**The biaxial strain in the (10-10) plane that gives HfSiGe4N8 (R3m) a chosen mean nearest-neighbour distance**

The aim is to find the biaxial strain in the (10-10) plane at which the mean nearest-neighbour distance of HfSiGe4N8 (R3m) reaches 1.917 Å, within 0.001 Å. Calculations with PBEsol in Quantum ESPRESSO answer this. Runs were possible only at the settings -1.6, -0.8, 0, +0.8 and +1.6 %.

Run one is at 0 %, with a result of 1.931 Å.

The value obtained so far is too high. Since stretching a crystal usually moves its atoms apart, the search moves to -0.8 %. This run gives 1.924 Å.

A straight line through the last two runs reaches the target at about -1.60 %. The nearest available setting is -1.6 %. It gives 1.917 Å.

The tolerance is met, and the search stops after three runs.